### Adjusting the biaxial strain in the (11-20) plane to obtain a chosen band gap for InGaZnO4 (R3m)

To find the biaxial strain in the (11-20) plane at which InGaZnO4 (R3m) has a band gap of 1.50 eV, within 0.01 eV, a series of GAM calculations was run in VASP 6.6.1. Only the settings -3, -1.5, 0 and +1.5 % were available for the runs.

The search begins at 0 %, with a result of 1.40 eV.
The value is below the target. Since one run alone does not indicate the direction, a second calculation follows at +1.5 %, yielding 1.22 eV.
A straight line through the last two runs reaches the target at about -0.8 %. The nearest available setting is -1.5 %, which gives 1.46 eV.
The result moved toward the target without reaching it, and we continue to -3 %, which yields 1.50 eV.
The result lies within the tolerance, and the search is complete after four runs.